Target: a transverse speed of sound of 2.761 km/s, within 0.080 km/s. Candidates: 11 crystals that contain fluorine. Method: WC in SIESTA, one candidate per run.

Values of mean nearest-neighbour distance for each candidate, from earlier calculations, are listed below.

| candidate | structure | mean nearest-neighbour distance (Å) |
|---|---|---|
| MgAuF3 | cubic perovskite | 2.13 |
| AlF3 | ReO3 type | 1.81 |
| Li2NbF6 | P-31m | 2.00 |
| LuTeF | R-3m | 2.65 |
| Al2InF9 | P-3m1 | 1.84 |
| Li2LuYF8 | I-4 | 1.96 |
| CaPbF4 | R-3m | 2.38 |
| Na2YTe2F | Cmmm | 2.71 |
| BaPbF6 | R-3m | 2.20 |
| Li2ZrF6 | P-31m | 2.02 |
| CaCdPF | P4/nmm | 2.52 |

In earlier results for crystals that contain fluorine, mean nearest-neighbour distance and transverse speed of sound mostly change in opposite directions. Candidates are chosen accordingly.

For Li2LuYF8, the first candidate, the calculated transverse speed of sound is 2.314 km/s. Since the value is below the target, AlF3 is chosen next for its smaller mean nearest-neighbour distance of 1.81 Å. It yields 5.278 km/s. Since the value is above the target, Al2InF9 is chosen next for its larger mean nearest-neighbour distance of 1.84 Å. It yields 3.877 km/s. The three runs completed do not yield the wanted crystal. Taken together with the search rule, they bound its mean nearest-neighbour distance between 1.84 Å and 1.96 Å. None of the candidates not yet computed has a mean nearest-neighbour distance in that interval, so the search stops here. The closest result was Li2LuYF8's, at 2.314 km/s.